The task: find, among 10 crystals of space group P4/mmm, one with an effective electron mass of 0.63 mₑ, to within 0.02 mₑ. Each candidate is calculated separately with PBE+D3(BJ) in VASP 6.6.1. Each candidate's band gap has been calculated before. The values are listed below.

\begin{tabular}{lr}
\hline
candidate & band gap (eV) \\
\hline
Na3HI2 & 3.72 \\
Cs2CaH2Cl2 & 3.73 \\
Na4SrSe2F2 & 1.37 \\
Rb3HI2 & 3.22 \\
Na2CaH2Cl2 & 2.62 \\
NaLiH2 & 3.75 \\
K4SrSe2F2 & 1.22 \\
Rb2CaH2Cl2 & 3.67 \\
K2CaH2Cl2 & 3.48 \\
CsPbBr2Cl & 1.53 \\
\hline
\end{tabular}

Earlier results for crystals of space group P4/mmm give a useful rule. A larger band gap mostly comes with a larger effective electron mass. So the band gap guides the choice.

For Rb2CaH2Cl2, the first candidate, the effective electron mass is 0.88 mₑ. Above the target. Next candidate: Na2CaH2Cl2, with a smaller band gap of 2.62 eV. Result: 0.62 mₑ. This crystal meets the target of 0.63 mₑ. The search ends after two runs.